At which share of Sn replaced by Si does the density of GeSn (Pmma) reach 4.00 g/cm³, to within 0.09 g/cm³? Calculations with LDA in CP2K can answer that. The search is confined to 0, 25, 50, 75 and 100 %, as these are the only settings at which runs can be made.

Starting at 75 %, the calculation gives 4.63 g/cm³. Too high, then. To learn which way the value moves, a second calculation at 50 % follows, and it yields 5.09 g/cm³. The last step went the wrong way, so the next run is on the other side, at 100 %. It gives 4.06 g/cm³. This lands close enough to the target of 4.00 g/cm³, and the search stops there.